Candidates: 9 crystals of two elements. Wanted: a minimum direct gap of 2.5 eV, tolerance 0.2 eV. The minimum direct gap is computed candidate by candidate with AM05 in Elk. Geometry relaxation was done separately, using PBE.

Each candidate's mean atomic mass is known in advance:

\begin{tabular}{lr}
\hline
candidate & mean atomic mass (u) \\
\hline
LiF (rock salt) & 12.97 \\
ZnTe (wurtzite) & 96.49 \\
AlN (P6\_3/mmc) & 20.49 \\
BSb (zinc blende) & 66.28 \\
AlN (NiAs type) & 20.49 \\
KH (rock salt) & 20.05 \\
InP (zinc blende) & 72.90 \\
MgTe (zinc blende) & 75.95 \\
CdF2 (fluorite) & 50.14 \\
\hline
\end{tabular}

Guide for this search: among crystals of two elements, those with a higher mean atomic mass mostly have a smaller minimum direct gap. This comes from earlier results.

Candidate 1 is KH. The calculated minimum direct gap is 3.4 eV. The value is too high, so the search moves to a higher mean atomic mass. AlN (P6_3/mmc) has 20.49 u, and its result is 3.3 eV. Too high. So the next pick has a higher mean atomic mass. CdF2, with 50.14 u, gives 3.4 eV. CdF2 went the wrong way. So the mean atomic mass alone does not decide the result. The search continues. Since the result is above the target, a crystal with a higher mean atomic mass is chosen next. This is BSb, whose mean atomic mass is 66.28 u, and it gives 2.5 eV. This is the crystal that was looked for. The search ends here.